The target here is a strain normal to the plane of 1.132 % for Mo2C (Pbcn), accepted within 0.100 %. Runs at different values of the biaxial strain in the (001) plane are calculated with MACE-MPA-0 in MACE 0.3.16 until one meets it. Calculations are possible at -1, -0.5, +0.5 and +1 %. Settings in between these values are not covered.

Starting at +0.5 %, the calculation returns -0.493 %.

The current result is too low. Since a crystal that is stretched in a plane usually gets thinner across it, the next setting is chosen on the side that corrects this, which is -1 %. It gives 1.065 %.

That is close enough to the target of 1.132 %, and the search stops after two runs.